Calculations with PET-OMat-S, performed in UPET, are used to locate the strain along [1-100] under uniaxial stress at which GaMo2C (P6_3/mmc) has a density of 8.51 g/cm³, within 0.01 g/cm³. Within this study, a crystal can be computed at -2.4, -1.6, -0.8 and 0 % only.

A first calculation at 0 % yields 8.45 g/cm³. It is well established that stretching a crystal usually lowers its density. As the current result was too low, the setting -0.8 % was the sensible next choice, and it returned 8.48 g/cm³. A straight line through the previous two results meets the target at approximately -1.60 %. Running at the nearest available setting, -1.6 %, gives 8.51 g/cm³. The value is acceptably close to 8.51 g/cm³, and no further runs are required.